**Target density: a search through crystals of space group P6/mmm**

Calculations with PBE in VASP were run on 16 crystals of space group P6/mmm, one at a time, to find one whose density reached 3.5 g/cm³ within 0.2 g/cm³. The mean atomic mass of each candidate was already known:

| candidate | mean atomic mass (u) |
|---|---|
| LuY3O2 | 79 |
| K3TbTe2 | 89 |
| KI2 | 98 |
| Mg3Zn2O | 37 |
| Ca2SiC6 | 20 |
| Sn2Sb2Te | 122 |
| V2Br | 61 |
| In3Sb | 117 |
| ZrC4 | 28 |
| K2ZrO2 | 40 |
| NbSiO4 | 31 |
| NdAg3Sb2 | 119 |
| Sn4Bi2O | 130 |
| MgB3 | 14 |
| Sr2HfF3 | 68 |
| ZrGa2Se2 | 78 |

Among crystals of space group P6/mmm, a higher mean atomic mass had mostly gone with a higher density in earlier results. The search was steered by this. The search began with NdAg3Sb2. Result: 3.9 g/cm³. Result too high. Moved to a lower mean atomic mass with In3Sb (117 u): 5.0 g/cm³. For In3Sb, the result moved away from the target, against the expected trend. The mean atomic mass alone did not settle it. The search was continued. To bring the value down toward the target, a lower mean atomic mass was tried: LuY3O2, at 79 u, which gave 3.5 g/cm³. That matched the target of 3.5 g/cm³ within the tolerance, and the search among crystals stopped here.